The aim of this part is to find the biaxial strain in the (111) plane at which the density of Mo (bcc) reaches 10.646 g/cm³, to within 0.010 g/cm³, using PBEsol calculations in Quantum ESPRESSO 7.5. Only the settings -2.25, -1.5, -0.75 and 0 % were available for the runs.

A first run was made at 0 % and gave 10.428 g/cm³. It is known that stretching a crystal usually lowers its density. As the current value was too low, this pointed towards −0.75 %, and that run returned 10.507 g/cm³. The last two runs give a straight line that meets the target at roughly −2.07 %, and the run at the closest available setting, −2.25 %, gives 10.650 g/cm³. That is within the tolerance, so this run concluded the search.